For TiTa2Co8Ir (Cm), we look for the biaxial strain in the (001) plane at which the in-plane stress equals −5.4 GPa to within 1.0 GPa. Each run uses PET-OMat-S in UPET. We can run the calculation at -2, -1, +1 and +2 %, but not at any other setting.

A first run at −2 % yields −11.3 GPa. So far the result is too low. It is known that more stretching needs more tensile stress. This points to −1 % as the next setting, which yields −5.2 GPa. This is within the tolerance, so the search stops here.